Screening crystals of space group Fm-3m for a target density

Which of 10 crystals of space group Fm-3m has a density of 4.18 g/cm³, within 0.20 g/cm³? To answer this, the density of one candidate after another is calculated with vdW-DF-cx in SIESTA 5.4.2. The mean atomic mass of each candidate is known beforehand and appears in the table below.

| candidate | mean atomic mass (u) |
|---|---|
| Zn6Mo | 69.75 |
| Cd6Mo | 110.06 |
| LaMg3 | 52.96 |
| CaSnF6 | 34.10 |
| Cu6PtAs | 81.41 |
| Rb2WCl6 | 63.05 |
| Ba6AsPN2 | 95.79 |
| Rb2SnCl6 | 55.82 |
| Cs2AgBiCl6 | 79.54 |
| CaSiF6 | 22.77 |

Earlier results for crystals of space group Fm-3m show that those with a higher mean atomic mass mostly have a higher density. This trend guides the choice of the next candidate.

The first calculation, for LaMg3, yields a density of 3.37 g/cm³.

Since the last result is too low, Rb2WCl6 is chosen next for its higher mean atomic mass of 63.05 u. The calculation gives 3.98 g/cm³.

The result falls within the tolerance, so this crystal is the one sought, found after two runs.